# Locating a crystal with a given density among crystals that contain antimony

For 14 crystals that contain antimony, a density of 3.07 g/cm³ is sought, within 0.10 g/cm³. One candidate at a time is calculated, using r2SCAN+rVV10 in VASP 6.6.1. Known values of mean atomic mass are given for all candidates in the following table.

```
candidate           mean atomic mass (u)
TlSbO2 (I4_1/amd)                   89.5
InSbH6 (Amm2)                       30.3
Ga2SbP3 (P-6m2)                     59.0
GaSb (zinc blende)                  95.7
In3SbAs4 (I-42m)                    95.7
SbAsSe4 (I4)                        85.4
InSb (I-4m2)                       118.3
Be2Sb3P (P-6m2)                     69.0
SbAs (R3m)                          98.3
AuSbCl4 (P4/mmm)                    76.8
SbAsSe4 (P4/mmm)                    85.4
Al2SbP3 (P-3m1)                     44.8
GeSb2Te4 (I422)                    118.1
InSb (rock salt)                   118.3
```

Earlier results for crystals that contain antimony show that those with a higher mean atomic mass mostly have a higher density. This is used to guide the choice. A first calculation is made for Ga2SbP3. It gives 5.34 g/cm³. This is too high. So a crystal with a lower mean atomic mass is taken next: InSbH6, with 30.3 u. It gives 3.06 g/cm³. With InSbH6, the target is reached: 3.06 g/cm³. The search is complete after two runs.